### Tuning the pressure to reach a chosen density for Mg3ZnO4 (R-3m)

Using PBEsol in VASP 6.6.1, we searched for the pressure at which the density of Mg3ZnO4 (R-3m) equalled 4.596 g/cm³ within 0.010 g/cm³. Runs could be carried out only at 0, 3, 6 and 9 GPa, so the search was restricted to these settings.

At 0 GPa, the first calculation gave 4.449 g/cm³. At this stage the value was too low. It is known that pressure raises the density. The search therefore continued with 3 GPa, and the result was 4.527 g/cm³. According to a straight line through the two latest points, the target lay near 5.7 GPa. A run at 6 GPa, as close to this as possible, gave 4.601 g/cm³. The value was within the tolerance of the target, which ended the search.